For Y2Sc3InN6 (C2/m), the share of Sc replaced by Al is varied until the formation energy reaches -1.0471 eV/atom within 0.0200 eV/atom, with each run calculated by PET-OMat-S in UPET. The choice is limited to 0, 33.3, 66.7 and 100 %, because runs were possible only at these settings.

We start at 100 %, which gives -1.0053 eV/atom. With the first run at the limit of the range and its value too high, only the settings on the far side were left to try. 66.7 % came next and gave -1.1227 eV/atom. The target of -1.0471 eV/atom lies between the results for 66.7 % and 100 %, which are neighbours among the available settings. Neither result is within the tolerance, so the search found no matching setting. The nearest is 100 % at -1.0053 eV/atom, and linear interpolation puts the target at about 88 %.